Finding the biaxial strain in the (001) plane that gives Co2Mo (cubic Laves) the right net spin moment per atom

Calculations with rev-vdW-DF2 in VASP 6.6.1 are used to track down the biaxial strain in the (001) plane at which the net spin moment per atom of Co2Mo (cubic Laves) comes to 0.37 μB, allowing a margin of 0.01 μB. The geometry of each crystal came from an earlier relaxation with PBEsol, a method other than the one used for the values here. Because runs can only be performed at -2.4, -1.2, 0, +1.2 and +2.4 %, the question comes down to choosing among these settings.

To begin with, a run at +1.2 % gives 0.40 μB. That is too high, but a single run does not reveal which way to go, so a second run follows at 0 %. It gives 0.35 μB. The search closes without a match. The target of 0.37 μB lies between the results for 0 % and +1.2 %, two adjacent settings, but both miss by more than the tolerance allows. Of the pair, 0 % comes nearest with 0.35 μB. Interpolating linearly between them puts the target at about +0.5 %.